The question is at which biaxial strain in the (0001) plane the in-plane stress of CaHgSO (P6_3mc) reaches 1.650 GPa, within 0.200 GPa, and SevenNet-0 calculations in SevenNet are used to find it. The choice is restricted to -1.6, -0.8, +0.8 and +1.6 %, since those are the only settings at which runs can be made.

A first calculation at -1.6 % comes out at -1.943 GPa. The value so far is too low, and since more stretching needs more tensile stress, the next setting to try is -0.8 %, which gives -0.959 GPa. Following a linear estimate based on the last two runs, the target lies near +1.32 %. The nearest available choice, +1.6 %, gives 1.788 GPa. That falls within the tolerance, so no further runs are needed.